Biaxial strain in the (001) plane required for a target volume per atom in Pt2Si (I4/mmm)

At which biaxial strain in the (001) plane does the volume per atom of Pt2Si (I4/mmm) reach 15.412 Å³, within 0.010 Å³? Calculations with r2SCAN in VASP 6.6.1 answer this. Runs are available only at -1, -0.5, 0, +0.5 and +1 %.

Starting at +0.5 % gives a value of 15.528 Å³.
So far the value was too high. The next setting, −0.5 %, lies on the side indicated by the fact that stretching a crystal usually gives it more volume. Its result was 15.414 Å³.
The value is close enough to the target, so no further run is needed. The search took two runs.